Which of the crystals that contain scandium has the wanted transverse speed of sound?

The task is to find which of 12 crystals that contain scandium has a transverse speed of sound of 5.110 km/s, within 0.100 km/s. For this, the transverse speed of sound of one candidate after another is calculated with PET-OMAD-S, using UPET.

The table below gives the known mean atomic mass of all candidates.

\begin{tabular}{lr}
\hline
candidate & mean atomic mass (u) \\
\hline
ScTaO4 (C2/c) & 48.32 \\
Sc4Se3N (Pm-3m) & 53.84 \\
ScSi (Cmcm) & 36.52 \\
Sc4AlInN6 (Pmmm) & 33.81 \\
ScNiSb (half-Heusler) & 75.14 \\
ScAuSi (half-Heusler) & 90.00 \\
YSc3In2N6 (Amm2) & 44.79 \\
YSc3In3N7 (R3m) & 47.59 \\
Y3Sc4N7 (C2/m) & 38.90 \\
Sc2Se3 (R-3c) & 65.37 \\
Sc4Sb3P (Pm-3m) & 72.01 \\
YScCu2 (Heusler) & 65.24 \\
\hline
\end{tabular}

In earlier results for crystals that contain scandium, crystals with a higher mean atomic mass mostly showed a lower transverse speed of sound. Candidates are therefore picked with this trend in mind.

The search is started with ScNiSb. Its transverse speed of sound comes out as 3.039 km/s.

The value is too low. The next candidate is therefore Y3Sc4N7, whose mean atomic mass of 38.90 u is lower, and 5.138 km/s is found for it.

This crystal is therefore the one that was looked for, and the search is complete.